The strain along [001] under uniaxial stress at which the band gap of Pb5Te3SeS (I4mm) equals 0.483 eV within 0.004 eV is sought. Calculations are carried out with PBE in VASP 6.6.1. The available settings are limited to -1.6, -0.8, 0, +0.8 and +1.6 %, and no runs are possible at other values.

The first run is made at 0 % and gives 0.526 eV. As the value exceeds the target and the direction of change is not yet known, a further run at −1.6 % is carried out. It yields 0.482 eV. The search therefore ends, the target of 0.483 eV having been reached within the tolerance after two runs.